We look for the biaxial strain in the (001) plane that brings the mean nearest-neighbour distance of ZnTe (zinc blende) to 2.6703 Å, to within 0.0007 Å, calculating with PET-OMat-S in UPET 0.3.1. Calculations were possible only at -1, -0.5, 0, +0.5 and +1 %.

Starting with 0 %, we get 2.6772 Å. The value so far is too high. Since stretching a crystal usually moves its atoms apart, the next setting should lie on the side that corrects this, so we try -0.5 %, which gives 2.6736 Å. Going by a straight line through the last two runs, the target lies at about -0.96 %. So the next run is at -1 %, the nearest possible setting, which gives 2.6703 Å. That is close enough to the target of 2.6703 Å, and the search stops after three runs.